# Dependence of the mean nearest-neighbour distance of Zr4Hf4C3N5 (Cm) on shear strain between [100] and [010]

Calculations with PET-MAD-S 1.6 in UPET 0.3.1 locate the shear strain between [100] and [010] that brings the mean nearest-neighbour distance of Zr4Hf4C3N5 (Cm) to 2.2521 Å, within 0.0020 Å. Results are available solely for 0, +1.8, +3.6 and +5.4 %.

Run one, at 0 %, gives 2.2765 Å.

A value above the target at the outermost setting leaves settings on one side only. The next, +3.6 %, yields 2.2518 Å.

The target of 2.2521 Å is thus met within the tolerance.

Interpolation between the runs places the exact value of 2.2521 Å at about +3.56 %.